Matching a target band gap within a set of crystals with the half-Heusler structure that contain platinum

We calculate the band gap of 8 crystals with the half-Heusler structure that contain platinum one by one with LDA in Elk until one reaches 0.98 eV within 0.02 eV. A relaxation with r2SCAN provides the crystal structures used here. Each candidate comes with a known mean atomic mass, collected in the table below.

```
candidate  mean atomic mass (u)
TaInPt                      164
TaGaPt                      149
NbGaPt                      119
TaTlPt                      193
TaAlPt                      134
TiPtSi                       90
TiPtSn                      121
NbInPt                      134
```

Earlier results establish a rule that holds for crystals with the half-Heusler structure that contain platinum: the mean atomic mass and the band gap mostly rise together. This rule steers the search.

We calculate TaInPt first and obtain 0.94 eV. This is too low, so we turn to a crystal with a higher mean atomic mass: TaTlPt, with 193 u, which gives 0.99 eV. This crystal is the one the search looks for, so it ends here.